Finding the biaxial strain in the (001) plane at which AlB5N6 (Cm) reaches a given band gap

I looked for the biaxial strain in the (001) plane at which the band gap of AlB5N6 (Cm) comes to 4.47 eV, within 0.02 eV, using LDA in VASP. We can only run the calculations at 0, +0.8, +1.6 and +2.4 %.

At 0 %, the first run gives 4.41 eV. With the first run at the limit of the range giving a value that was too low, every remaining setting lies on one side of it. Next in line was +0.8 %, which gave 4.50 eV. There is no setting that meets 4.47 eV within the tolerance. The results for the neighbouring settings 0 % and +0.8 % lie on either side of it, and neither is close enough. +0.8 % is the closer one, at 4.50 eV. Joining the two results with a straight line gives about +0.53 % for the target.